**Locating the biaxial strain in the (001) plane that yields a desired in-plane stress for TiGeO4 (Cmmm)**

We determine the biaxial strain in the (001) plane at which TiGeO4 (Cmmm) attains an in-plane stress of 5.1 GPa to within 0.5 GPa, using PBE in VASP. Only the settings -1.6, -0.8, +0.8 and +1.6 % are admissible for the calculations.

We start at -0.8 % and obtain -2.8 GPa.

The value obtained so far is too low. It is known that more stretching needs more tensile stress, so the search moves to +1.6 % and obtains 5.0 GPa.

This lies within the tolerance, and the search ends after two runs.